For AlGa2P3 (P3m1), which strain along [0001] under uniaxial stress gives a uniaxial stress of -1.64 GPa, to within 0.30 GPa? Calculations with PBEsol, run in VASP, will tell us. Calculations are possible at -2, -1, +1 and +2 %, but not at any setting in between.

We start at +2 %, which gives 3.05 GPa. The current value is too high, and more stretching needs more tensile stress. This points towards +1 %, where the result is 1.54 GPa. From a straight line through the two most recent points, the target lies near -1.1 %. At -1 %, the nearest available setting, the result is -1.58 GPa. The target of -1.64 GPa is met within the tolerance, and the search ends here.